At what thickness of a film with (100) faces does the electron affinity of WO3 (P4/ncc) reach 5.5 eV, within 0.1 eV? We answer this with r2SCAN calculations in VASP. Pick from 5.2, 7.9, 10.5 and 13.1 Å. Those are the only settings we can run.

We start at 10.5 Å. The result is 7.1 eV. This is above the target. One point alone shows no direction, so we add a run at 7.9 Å. It gives 6.5 eV. We moved in the right direction but fell short. So we go on to 5.2 Å. It gives 5.5 eV. The search ends here, after three runs, since this result meets the target within the tolerance.